## Tuning the density of Ti4AlN3 (P6_3/mmc) through the biaxial strain in the (0001) plane

Which biaxial strain in the (0001) plane puts the density of Ti4AlN3 (P6_3/mmc) at 4.98 g/cm³, allowing 0.01 g/cm³ either way? Runs with WC in SIESTA 5.4.2 provide the answer. The calculations could be run only at -2, -1, 0, +1 and +2 %.

We start at 0 %. The result is 4.84 g/cm³. A known effect guides the next step: stretching a crystal usually lowers its density. The value so far is too low. So the search moves to −2 %. That run gives 4.98 g/cm³. This meets the target closely enough, and the search ends.